# Si3GeC4 (P3m1): dependence of the mean nearest-neighbour distance on biaxial strain in the (0001) plane

Calculations with PBEsol in VASP were used to find the biaxial strain in the (0001) plane that brings the mean nearest-neighbour distance of Si3GeC4 (P3m1) to 1.8901 Å within 0.0006 Å. The computed settings are restricted to -0.75, 0, +0.75 and +1.5 %.

The initial calculation at 0 % yields 1.8953 Å.
Because stretching a crystal usually moves its atoms apart and the present value is too high, setting -0.75 % was taken next. It gave 1.8899 Å.
This is within the tolerance, and the search ends after two runs.